At which pressure does the effective hole mass of NaBrF (I4/mmm) hit 0.95 mₑ, within 0.01 mₑ? We find out by running LDA calculations in VASP 6.6.1. For this study, runs are limited to 0, 1.5, 3 and 4.5 GPa, with nothing in between.

We start at 0 GPa and get 1.00 mₑ. Too high at the very first setting, which was already at the edge of the range. So the search can only continue on one side, and 3 GPa is the next stop. It returns 0.89 mₑ. From the last two runs, a linear estimate lands at about 1.4 GPa. The closest setting we can use is 1.5 GPa. Result: 0.95 mₑ. The search ends here, since this is within the tolerance. Total: three runs.